The density of Te3O4 (Pmmm) as a function of pressure: locating the target

This part of the work searches over pressure for Te3O4 (Pmmm) until its density matches 5.16 g/cm³ to within 0.03 g/cm³, using PBE+D3(BJ) calculations in VASP. We can carry out the calculations at 0, 2, 4, 6 and 8 GPa, and at no other settings.

First up is the run at 8 GPa, which gives 5.61 g/cm³. Our current value is too high, and pressure raises the density. That tells us which side to search, so the next setting was 4 GPa, giving 5.32 g/cm³. A straight line through the last two runs reaches the target at about 1.8 GPa. The nearest setting we can use is 2 GPa, which gives 5.14 g/cm³. With that inside the tolerance, we can stop. The search used three runs altogether.